The goal is the uniaxial strain along z at which AgInTe2 (chalcopyrite) has an energy above the undeformed crystal of 2.4 meV/atom, to within 0.2 meV/atom. Runs use PBE in the unnamed plane-wave code. The calculations can be run at +0.75, +1.5, +2.25 and +3 % and at no other settings.

The search begins at +0.75 %, with a result of 0.3 meV/atom.
So far the result is too low. It is known that the energy rises as the crystal is deformed further, so +2.25 % is the next setting to try. It gives 2.5 meV/atom.
This meets the target of 2.4 meV/atom within tolerance, and the search ends after two runs in total.